The task: find the biaxial strain in the (001) plane at which SnSb (rock salt) has a density of 6.85 g/cm³, within 0.02 g/cm³. We use LDA in CP2K for each run. Keep the available settings in mind. They are 0, +1, +2 and +3 %, and nothing in between.

We start at 0 %. The result is 7.23 g/cm³. With the value too high, we look to what we know: stretching a crystal usually lowers its density. This points to +2 %, which gives 6.98 g/cm³.

Using a straight line through the last two runs, we expect the target near +3.0 %. The closest setting is +3 %, and it gives 6.86 g/cm³. Good, that is within the tolerance. No more runs are needed.